Which of 13 crystals that contain scandium has a band gap of 3.10 eV, within 0.20 eV? We calculate the band gap with r2SCAN in the unnamed code, one candidate at a time. From earlier calculations, we already know the formation energy of each candidate. The table below lists these values.

```
candidate   structure  formation energy (eV/atom)
ScC         rock salt                      -0.330
Sc4GaN5        I4/mmm                      -1.757
ScAlO3             Cm                      -3.442
ScAlGaBiO6         R3                      -2.540
Sc2TaNbO8         I-4                      -3.381
SrSc2SnO6         R32                      -2.939
Sc2C         I4_1/amd                      -0.596
NaScZn4As4       P2/m                      -0.608
ScCdSi          P-6m2                      -0.282
Sc2O3          Pna2_1                      -3.778
Sc2O3             R3m                      -3.724
ScZn2Te3H       P-6m2                      -0.539
NaScInHg       P4/nmm                      -0.314
```

We can use what earlier results tell us about crystals that contain scandium. In these, the ones with a higher formation energy mostly have a smaller band gap, and this steers the search.

1. The first candidate is ScC, and its band gap comes out at 0.00 eV.
2. The value lies below the target, so we turn to SrSc2SnO6, whose formation energy of -2.939 eV/atom is lower. It comes out at 1.94 eV.
3. Too low. The next candidate should have a lower formation energy, so we pick Sc2O3 (Pna2_1), with -3.778 eV/atom, and get 4.74 eV.
4. Joining the last two results with a straight line points to a formation energy of about -3.287 eV/atom. Among the remaining crystals, Sc2TaNbO8 is closest with -3.381 eV/atom. It yields 3.88 eV.

At this point the search has run out of candidates. Based on what we have computed and on the rule we followed, a crystal with a formation energy between -3.381 eV/atom and -2.939 eV/atom is what we need, yet no untried candidate has one. Of everything computed in four runs, Sc2TaNbO8 came closest with 3.88 eV.